The task is to find the biaxial strain in the (0001) plane at which the band gap of Ba3BPO3 (P6_3/mmc) reaches 2.10 eV, within 0.01 eV. We answer it with HSE06@PBE calculations in GPAW. Before these calculations, the structures were relaxed with PBEsol, which is not the method used for the values themselves. Calculations are available only at -1, 0, +1 and +2 %, so the answer has to be chosen from among these settings.

We begin at 0 % and obtain 2.17 eV. That lies above the target. To learn which way to move, we add a run at +2 %, which gives 2.10 eV. This meets the target of 2.10 eV: at +2 % the result is 2.10 eV, after two runs in all.